We look for the biaxial strain in its plane that brings the minimum direct gap of TiS2 (single layer) to 0.750 eV (tolerance 0.007 eV), calculating with r2SCAN in GPAW. The calculations can be run at 0, +1, +2 and +3 % and at no other settings.

The search begins at 0 %, with a result of 0.656 eV. Since the first run already sat at the end of the range and fell short of the target, only settings on one side are left. Next is +1 %: 0.696 eV. A linear estimate from the last two points puts the target near +2.4 %. We run at +2 %, the closest setting, and get 0.733 eV. Not far enough yet. Going further, to +3 %, gives 0.768 eV. The closest result is 0.733 eV for +2 %, which is still outside the tolerance. Its neighbour setting gives a result on the other side of 0.750 eV, so the target lies between +2 % and +3 %. A straight line through both results crosses the target at about +2.5 %.